Finding a crystal with a wanted band gap among crystals that contain gallium

In this example, the question is which of 12 crystals that contain gallium has a band gap of 5.174 eV, within 0.200 eV. We calculate the band gap for one candidate at a time, using HSE06 in VASP. As a preparation step, all crystal structures were relaxed with PBEsol. We already know the mean atomic mass of all candidates. It is listed below.

\begin{tabular}{lr}
\hline
candidate & mean atomic mass (u) \\
\hline
Cr3GaP (Pm-3m) & 51.3 \\
Al2GaAs3 (Imm2) & 58.1 \\
ScAl2Ga3N6 (P31m) & 32.7 \\
MgGaInO4 (R3m) & 39.0 \\
GaInAg2Te4 (I-4) & 113.8 \\
GaHO2 (Pmn2\_1) & 25.7 \\
AlGa2P3 (I-4m2) & 43.2 \\
GaAlN2 (P4/mmm) & 31.2 \\
Ga2HgS4 (Ama2) & 66.9 \\
Ga4Bi2SbP (I-42m) & 106.2 \\
ScAl2GaO6 (Imm2) & 26.5 \\
Al3Ga3Sb2As2P2 (Pm) & 62.1 \\
\hline
\end{tabular}

Since earlier results for crystals that contain gallium show that a higher mean atomic mass mostly comes with a smaller band gap, the mean atomic mass gives us a hint about where to look. First on the list is Cr3GaP, which gives a band gap of 0.000 eV. This is too low, so a crystal with a lower mean atomic mass is taken next: ScAl2GaO6, with 26.5 u. It gives 4.466 eV. That falls short, so the next candidate is GaHO2, with a lower mean atomic mass of 25.7 u. Its result is 5.270 eV. That value is close enough to the target of 5.174 eV, and this crystal is the one the search was after. It took three runs.